Calculations with PBEsol in VASP were used to determine at which share of In replaced by Al the lattice parameter c of In2O3 (C2/m) comes to 6.6764 Å, within 0.0600 Å. Runs are available at 0, 25, 50, 75 and 100 % and at no other settings, which means the setting in question can only be one of these.

Starting at 75 %, the calculation gives 5.8254 Å. Being too low, this value calls for a second run to settle the direction, made at 100 % and giving 5.6362 Å. The change took the value further from the target, so the next setting, 50 %, lies on the other side. It gives 5.9270 Å. Since the step was in the right direction yet too small, the next setting, 25 %, lies further on. It gives 6.6813 Å. That is close enough to 6.6764 Å to fall within the tolerance, and no further runs were needed.